Goal: a density of 9.248 g/cm³ for LiHg (CsCl type), within 0.007 g/cm³, by tuning the strain along [110] under uniaxial stress. Calculations: PET-OMat-S in UPET 0.3.1. I can only run the calculations at -1.5, -0.75, 0 and +0.75 %.

Run 1 at -0.75 %: 9.346 g/cm³.

Result is too high. From physics, stretching a crystal usually lowers its density. Next I ran +0.75 %, and it gave 9.253 g/cm³.

That meets the target: +0.75 % gives 9.253 g/cm³, after two runs in total.